Sought: the biaxial strain in the (0001) plane that gives ScNbSe4 (P-6m2) a density of 5.772 g/cm³ ± 0.010 g/cm³. Method: PBE+D3(BJ). Program: GPAW. Calculations are available only at -2.4, -1.2, 0, +1.2 and +2.4 %.

The first run, at 0 %, gives 5.681 g/cm³. The result is too low. The next setting, -1.2 %, was taken on the side indicated by the fact that stretching a crystal usually lowers its density. It gave 5.766 g/cm³. This is within the tolerance of the target, and the search ends.